# Finding the biaxial strain in the (001) plane at which SiGe3 (P2_1/m) reaches a chosen in-plane stress

The question is at which biaxial strain in the (001) plane the in-plane stress of SiGe3 (P2_1/m) reaches −2.14 GPa, to within 0.40 GPa. We answer it by calculation with r2SCAN in VASP 6.6.1. We should keep in mind that runs can only be made at the following settings: -2, -1, +1 and +2 %.

A first run at +2 % yields 3.57 GPa. The value so far is too high. Since more stretching needs more tensile stress, the next setting should lie on the side this indicates, and so we take −1 %, which gives −1.96 GPa. With this the target of −2.14 GPa is reached within the tolerance, and the search ends after two runs.